## Searching crystals of four elements for a target density

Among 14 crystals of four elements, we look for a crystal whose density equals 8.01 g/cm³ within 0.20 g/cm³. Each candidate is calculated in turn with GFN1-xTB in tblite. The table collects the mean atomic mass of the candidates, which we know before starting.

| candidate | structure | mean atomic mass (u) |
|---|---|---|
| Ga5SbAs4P2 | R3 | 69 |
| ZrSi4GeN8 | Pm | 28 |
| AlB5P2N4 | P3m1 | 17 |
| W3MoSe2S6 | P3m1 | 83 |
| W3MoSe6S2 | Pm | 99 |
| GaIn4As2P3 | R3m | 77 |
| B4AsPN2 | P1 | 22 |
| Ga2In3BN6 | P3m1 | 48 |
| AlGa3InP5 | R3m | 51 |
| Al5GaAs3P3 | P31m | 44 |
| Ga2In2AsP3 | Pm | 67 |
| W2MoSe2S4 | Cm | 83 |
| Al2GaInP4 | P-42m | 45 |
| AlGa5SbAs5 | P3m1 | 73 |

Among crystals of four elements, a higher mean atomic mass mostly goes with a higher density in earlier results. We use this trend to choose the next candidate.

For Al5GaAs3P3, the first candidate, we obtain a density of 3.34 g/cm³.

This is too low, so we turn to a crystal with a higher mean atomic mass: W3MoSe2S6, with 83 u, gives 7.88 g/cm³.

This crystal is the one sought, and the search ends.